Which thickness of a film with (110) faces brings the ionisation energy of AlN (rock salt) to 5.10 eV, within 0.02 eV? Calculations with HSE06 in VASP 6.6.1 can answer this. The geometries used here come from an earlier relaxation with r2SCAN. The available settings are limited to 4.3, 10, 15.7 and 21.5 Å, so the answer has to be taken from among these.

At 15.7 Å, the calculation gives 5.43 eV.
The value is above the target. Since one point does not indicate the direction, I tried 21.5 Å next, which gave 5.44 eV.
That moved away from the target. Going in the opposite direction, to 10 Å, gave 5.40 eV.
Still short of the target, though moving the right way. A run further along, at 4.3 Å, gave 5.11 eV.
The result is within the tolerance, which ends the search after four runs.